## A crystal with a chosen gap between filled and empty levels among ruthenium-doped crystals

To identify which of 10 ruthenium-doped crystals has a gap between filled and empty levels of 0.549 eV within 0.030 eV, we calculate the candidates one at a time with r2SCAN in the unnamed plane-wave code.

Earlier calculations report the distance to the site's neighbours of all candidates, and the table below summarises these values.

\begin{tabular}{lrrr}
\hline
candidate & crystal structure & defect & mean distance to neighbours (Å) \\
\hline
Cu2ZnSnS4 & I-4 & Ru-doped, cell of 32 atoms & 2.2614 \\
ZrO2 & P2\_1/c & Ru-doped, cell of 24 atoms & 2.1497 \\
InP & wurtzite & Ru-doped, cell of 48 atoms & 2.2851 \\
FePS & P2\_1/c & Ru-doped, cell of 36 atoms & 2.3132 \\
ZnS & P6\_3mc & Ru-doped, cell of 48 atoms & 2.3394 \\
Ge & diamond & Ru-doped, cell of 54 atoms & 2.3827 \\
ZnTe & zinc blende & Ru-doped, cell of 32 atoms & 2.6168 \\
InAs & zinc blende & Ru-doped, cell of 32 atoms & 2.3800 \\
Al2O3 & R-3c & Ru-doped, cell of 70 atoms & 2.0281 \\
InSb & zinc blende & Ru-doped, cell of 32 atoms & 2.5646 \\
\hline
\end{tabular}

The choice follows a trend from earlier results for ruthenium-doped crystals: those with a larger distance to the site's neighbours mostly show a smaller gap between filled and empty levels.

1. We start with Ru-doped InAs, whose gap between filled and empty levels comes out at 0.000 eV.
2. To bring the value up, we select Ru-doped ZrO2, whose distance to the site's neighbours of 2.1497 Å is smaller, and obtain 0.546 eV.

This crystal is the one sought, and the search ends.